For MgTiO3 (R-3), we search for the pressure that yields a volume per atom of 10.200 Å³, allowing a deviation of 0.020 Å³. Each trial is a calculation with PET-OMAD-S in UPET. A run is possible at each of 0, 2.5, 5 and 7.5 GPa, and these are the only settings we can use.

A first calculation at 5 GPa returns 9.910 Å³. The result up to this point is too low. It is known that pressure lowers the volume per atom, so the setting has to be shifted accordingly, and with 2.5 GPa the calculation gives 10.046 Å³. A straight line through the last two runs reaches the target at about -0.3 GPa. The nearest available setting is 0 GPa, and there the result is 10.194 Å³. That is within the tolerance around the target of 10.200 Å³, which brings the search to an end.